Target electron affinity in single layers: candidate search

Among 13 single layers, one with an electron affinity of 4.83 eV ± 0.10 eV is sought. Each candidate is calculated in turn, using PBE+D3(BJ) in ABINIT 10.8.3.

The band gap of each candidate is known from earlier calculations:

| candidate | band gap (eV) |
|---|---|
| Li2TeO3 | 3.844 |
| PbI2 | 2.591 |
| CaCl2 | 5.771 |
| Sb2S3 | 0.750 |
| MgI2 | 3.638 |
| Bi2TeSe2 | 1.182 |
| Na2SnH6O6 | 3.871 |
| LiBiBr4 | 2.540 |
| InAgI4 | 0.738 |
| CdI2 | 2.434 |
| ZnCdCl4 | 4.083 |
| GaGeTe | 0.902 |
| SnO | 2.581 |

Guide for the choice: in earlier results on single layers, those with a larger band gap mostly had a smaller electron affinity. Candidate 1, Bi2TeSe2: electron affinity 4.72 eV. Below target. GaGeTe, whose band gap is smaller at 0.902 eV, gives 4.13 eV. The result for GaGeTe moved away from the target, against the rule of thumb. Band gap is not all that counts. The search continues. Since we are below the target, the next candidate should have a smaller band gap. We choose InAgI4, whose band gap is 0.738 eV, and get 4.80 eV. This is the crystal that was sought. The search ends.